## Finding a crystal with a given electron affinity among films with (001) faces

The question is which of 12 films with (001) faces has an electron affinity of 3.9 eV, within 0.2 eV. It is answered by calculating the electron affinity of the candidates one by one, with PBE in SIESTA. For each candidate, the band gap has been calculated before. The values are as follows.

| candidate | crystal structure | film | band gap (eV) |
|---|---|---|---|
| SiO2(001) | rutile | 16.2 Å | 2.248 |
| PtSiS(001) | P2_13 | 5.8 Å | 0.961 |
| YTaO4(001) | P2_1/c | 3.8 Å | 3.904 |
| AlGaS3(001) | C2/m | 20.6 Å | 1.306 |
| GeSnO4(001) | P2_1/c | 7.7 Å | 1.008 |
| Ge(001) | P4_32_12 | 5.3 Å, H-capped | 1.888 |
| TiO2(001) | – | 7 Å, O at the surface | 1.625 |
| LaInO3(001) | Pnma | 5.8 Å | 2.439 |
| ZrO2(001) | I4_1/amd | 16.2 Å | 2.943 |
| BaAgO2(001) | – | 9 Å, Ba at the surface | 0.731 |
| Ge2Sn3O10(001) | – | 8 Å, Ge at the surface | 0.322 |
| Al2O3(001) | C2/m | 16.5 Å | 2.779 |

Among films with (001) faces, a larger band gap has mostly been found together with a smaller electron affinity in earlier results. The search is guided by this rule.

The first candidate is Ge2Sn3O10(001), for which an electron affinity of 6.9 eV is obtained. The result lies above the target. For this reason SiO2(001) is taken next, as its band gap is larger (2.248 eV). A value of 4.4 eV is obtained. A straight line through the last two results puts the target at a band gap of about 2.633 eV. Of the remaining candidates, Al2O3(001) comes nearest, with 2.779 eV, and gives 3.8 eV. The crystal that was sought has thus been found.